## Matching a target volume per atom within crystals of space group P-4m2

Among 12 crystals of space group P-4m2, one with a volume per atom of 32.534 Å³ is sought. The tolerance is 0.900 Å³. Calculations use optB88-vdW in CP2K and cover one candidate per run.

For each candidate, the mean atomic mass is already known. It is given below.

| candidate | mean atomic mass (u) |
|---|---|
| Ga2BiSb | 118 |
| InBN2 | 38 |
| GaAlAs2 | 62 |
| Si2GeC | 35 |
| AlInP2 | 51 |
| Cd2TeSe | 108 |
| GaAlSb2 | 85 |
| ScTaO4 | 48 |
| GaBAs2 | 58 |
| GaAlP2 | 40 |
| Ga2SbAs | 84 |
| Li2Zn2AsP | 42 |

Earlier results cover crystals of space group P-4m2. Within this group, the volume per atom is mostly larger when the mean atomic mass is higher. This trend guides the next choice.

First, GaAlP2 is tried. Its volume per atom is 20.916 Å³. The last result is too low. A crystal with a higher mean atomic mass is next. This is Ga2SbAs, with a mean atomic mass of 84 u. It gives 27.295 Å³. Since the value is too low, Cd2TeSe follows. Its mean atomic mass of 108 u is higher. The calculation gives 33.089 Å³. This crystal is the one sought. The search ends after three runs.